The candidates are 12 crystals of four elements, and the target is a Debye temperature of 575.02 K, within 9.00 K. Calculations with MACE-MPA-0 in MACE 0.3.16 treat them one at a time. For each candidate, the mean nearest-neighbour distance is known from earlier calculations and appears in the following table.

| candidate | structure | mean nearest-neighbour distance (Å) |
|---|---|---|
| Co2NiPtB4 | Pm | 1.98 |
| Al3SbAsP | P3m1 | 2.46 |
| Ba2ZrTaO6 | P4/mmm | 2.25 |
| LaLu2YO6 | P-3m1 | 2.21 |
| MgHgGe2As4 | I-4 | 2.53 |
| HfTa3Si3Ge | Pm | 2.54 |
| Sr2TiNbO6 | Fm-3m | 2.16 |
| Ti3Co2NiSi3 | Amm2 | 2.42 |
| AlGa4InN6 | Cm | 1.95 |
| Mg2ZrHfO6 | R3 | 2.06 |
| TiAlCoAg | P4mm | 2.57 |
| Al5AsP3N | R3m | 2.24 |

Earlier results for crystals of four elements show that those with a larger mean nearest-neighbour distance mostly have a lower Debye temperature, and this guides the choice of candidates.

The search opens with Mg2ZrHfO6, at 511.38 K. With the result below the target, the search moves to a smaller mean nearest-neighbour distance and takes AlGa4InN6 (1.95 Å), which gives 580.40 K. AlGa4InN6 meets the target with 580.40 K, after two runs.